Dependence of the band gap of ScAlGaInO6 (R3) on strain along [0001] under uniaxial stress

The strain along [0001] under uniaxial stress at which ScAlGaInO6 (R3) attains a band gap of 2.681 eV, within 0.008 eV, is sought through calculations with LDA in CP2K 2026.2. Before these calculations, the structures were relaxed with PBE. The runs are restricted to -3, -1.5, 0, +1.5 and +3 %.

The first run, at 0 %, gives 2.753 eV.

As the value is too high and the trend unknown, a second run at +3 % yields 2.608 eV.

By a straight line through the two latest runs, the target lies at about +1.5 %, so +1.5 % is next, giving 2.685 eV.

The target of 2.681 eV is thus met within the tolerance.